A screen of crystals that contain lithium by maximum zone-centre phonon frequency without LO shift

Here the question is which of 9 crystals that contain lithium gives a maximum zone-centre phonon frequency without LO shift of 641.2 cm⁻¹. A deviation of 50.0 cm⁻¹ is allowed. The maximum zone-centre phonon frequency without LO shift is calculated candidate by candidate, using PBEsol in VASP.

For each candidate, the mean nearest-neighbour distance has already been calculated. The values are collected below.

| candidate | mean nearest-neighbour distance (Å) |
|---|---|
| LiZrPt2 (Heusler) | 2.7468 |
| SrLi2CdH6 (P4/mmm) | 1.9294 |
| LiAl2Rh (Heusler) | 2.5903 |
| LiHF2 (R-3m) | 1.3606 |
| Li2YB2C (I4/mmm) | 1.9276 |
| LiMg (WC type) | 3.0925 |
| BaLiAs (P-6m2) | 2.8783 |
| LiI (Cmcm) | 2.7964 |
| LiAl2AgTe4 (I-4) | 2.6548 |

Earlier results for crystals that contain lithium show a trend. Those with a larger mean nearest-neighbour distance mostly have a lower maximum zone-centre phonon frequency without LO shift. This guides the choice. The search begins with SrLi2CdH6. The maximum zone-centre phonon frequency without LO shift is 1579.5 cm⁻¹. Too high. The next candidate needs a larger mean nearest-neighbour distance. That is LiI, at 2.7964 Å. Its result is 250.4 cm⁻¹. The last two results define a straight line. That line meets the target at a mean nearest-neighbour distance near 2.5415 Å. So LiAl2Rh is next, at 2.5903 Å. It yields 455.3 cm⁻¹. In all, three runs were made. None of them gave the wanted crystal. By the rule that guided the search, its mean nearest-neighbour distance should be between 1.9294 Å and 2.5903 Å. No untried candidate has a mean nearest-neighbour distance in that range. The closest value, 455.3 cm⁻¹, was found for LiAl2Rh.